# Band gap of Si (diamond) as a function of pressure

At which pressure does the band gap of Si (diamond) come to 0.414 eV? The answer is found by calculations with PBEsol in ABINIT. A deviation of up to 0.005 eV is accepted. Only the settings 0, 1.5, 3, 4.5 and 6 GPa are available for runs.

The starting setting is 0 GPa. The calculated value there is 0.468 eV.

An extreme setting was used first. Its result is too high. This leaves the settings on one side only. The workflow selects 3 GPa from them and obtains 0.415 eV. The result is close enough to the target. The search finishes after two runs.